## Searching crystals of space group Cmcm for a crystal with the minimum direct gap I need

Out of 16 crystals of space group Cmcm, which one has a minimum direct gap of 3.776 eV within 0.200 eV? Candidates are calculated one at a time with PBE in CP2K to answer this. Before these calculations, all structures had been relaxed with PBEsol.

Below are the candidates together with their mean atomic mass, which is known already.

| candidate | mean atomic mass (u) |
|---|---|
| AgBF4 | 32 |
| TaSbO5 | 55 |
| KH2ClO | 19 |
| MgTi2O5 | 25 |
| TaNbO5 | 51 |
| Li2SeO4 | 22 |
| RbAuO2 | 79 |
| NaH2ClO | 15 |
| CsCuO2 | 57 |
| CrAg2O4 | 47 |
| SrBiClO2 | 73 |
| LiH2ClO | 12 |
| LiBF4 | 16 |
| TaVO5 | 45 |
| NaY2CuS4 | 49 |
| SrBiBrO2 | 82 |

For crystals of space group Cmcm, earlier results show that the minimum direct gap is mostly smaller where the mean atomic mass is higher, so the search follows that trend.

1. For the first candidate, TaNbO5, the calculated minimum direct gap is 1.413 eV.
2. The value falls short, so the next choice is Li2SeO4, whose mean atomic mass of 22 u is lower. Its result is 3.747 eV.

This crystal fits the requirement, so no further candidates need to be checked.